Which of 14 crystals that contain tin has a band gap of 1.36 eV, within 0.07 eV? To answer this, the band gap was calculated for one candidate at a time with HSE06 in VASP. Before these calculations, the structures had been relaxed with r2SCAN. The table that follows gives the mean atomic mass of each candidate, known in advance.

| candidate | structure | mean atomic mass (u) |
|---|---|---|
| Be2GeSnP4 | I-4 | 41.66 |
| CdCu4HgSn2Te8 | Amm2 | 114.09 |
| Cd4Ge3SnAs8 | C2 | 86.60 |
| SnTe | CsCl type | 123.16 |
| SnS2 | Pbcn | 60.94 |
| Zn2Cu4GeSnSe8 | Amm2 | 75.50 |
| CuAgHgSnSe4 | Ama2 | 100.83 |
| ZnSn4S5 | I4/mmm | 70.05 |
| Cu2AuSn3 | P6_3/mmc | 113.37 |
| ZnSnN2 | Pna2_1 | 53.03 |
| SnS | Cmcm | 75.38 |
| SnO2 | P6_222 | 50.24 |
| Ag2HgSnTe4 | Pmm2 | 130.68 |
| Si8GeSn3 | P31m | 54.45 |

Earlier results for crystals that contain tin show that those with a higher mean atomic mass mostly have a smaller band gap. This trend guided the choice of candidates.

For CuAgHgSnSe4, the first candidate, the result is 0.00 eV.

Since the value is below the target, the next choice is SnS2, whose mean atomic mass is lower at 60.94 u. The result is 0.00 eV.

Below target. Next is Be2GeSnP4, chosen for its lower mean atomic mass (41.66 u), with the result 1.65 eV.

A linear estimate from the last two results places the target near a mean atomic mass of 45.05 u, so SnO2, at 50.24 u the closest among those left, is calculated next. It yields 3.67 eV.

Against the expectation from the mean atomic mass, SnO2 moves the result away from the target, showing that other factors matter as well. As the value is above the target, Si8GeSn3 is chosen next for its higher mean atomic mass of 54.45 u, and it gives 0.39 eV.

Since the value falls short, a candidate with a lower mean atomic mass comes next. That is ZnSnN2 (53.03 u), which gives 1.36 eV.

The search thus ends with this crystal, which meets the target within the tolerance.